# Tuning the transverse speed of sound of Pd3PtSi4 (Cmc2_1) by share of Si replaced by Ge

The question here is the share of Si replaced by Ge at which the transverse speed of sound of Pd3PtSi4 (Cmc2_1) comes to 2.164 km/s, within 0.010 km/s. It is answered by calculations with PET-OMat-S in UPET. Calculations can be done at 0, 25, 50, 87.5 and 100 % and at no other setting.

A first calculation at 25 % yields 2.495 km/s. This is too high, and one run does not show which way to go, so a second run is made at 50 %. It gives 2.335 km/s.

A straight line through the two latest results crosses the target near 77 %. The closest available setting is 87.5 %, and it yields 2.160 km/s. This agrees with 2.164 km/s to within the tolerance, and the search is complete.

Every run described above is included in the table below, which keeps the order in which the runs were made.

| share replaced (%) | transverse speed of sound (km/s) |
|---|---|
| 25 | 2.495 |
| 50 | 2.335 |
| 87.5 | 2.160 |